# Setting the pressure to get the target lattice parameter a for ZrHf4O10 (C2/m)

My goal was a lattice parameter a of 11.86 Å for ZrHf4O10 (C2/m), within 0.01 Å, by adjusting the pressure. I did the calculations in SevenNet 0.13.0 at the SevenNet-l3i5 level. I can't choose the setting freely. The runs can be done at 0, 2.5, 5 and 10 GPa and at no other values.

My first run, at 0 GPa, gave 11.94 Å.

The value so far was too high. Since pressure usually shortens the lattice parameters, I knew which side to go to, and the next run at 2.5 GPa gave 11.90 Å.

A straight line through the last two runs reaches the target at about 5.0 GPa. The nearest setting I could use was 5 GPa, and it gave 11.86 Å.

This is close enough to 11.86 Å, and the search ended with that run.